For AlGaIn2O6 (Cm), which biaxial strain in the (001) plane brings the minimum direct gap to 4.681 eV, give or take 0.010 eV? We find out by running PBE0@PBE in GPAW 26.7.0. The geometries come from an earlier relaxation with PBEsol. In this set of calculations, runs are possible at -0.75, 0, +0.75 and +1.5 % and nowhere in between.

We start at 0 % and get 4.625 eV. Too low so far. A second run at +0.75 %, to learn the direction, gives 4.508 eV.

The last step went the wrong way, and a run at -0.75 %, on the other side, gives 4.678 eV. That is within the tolerance, so the search ends here after three runs.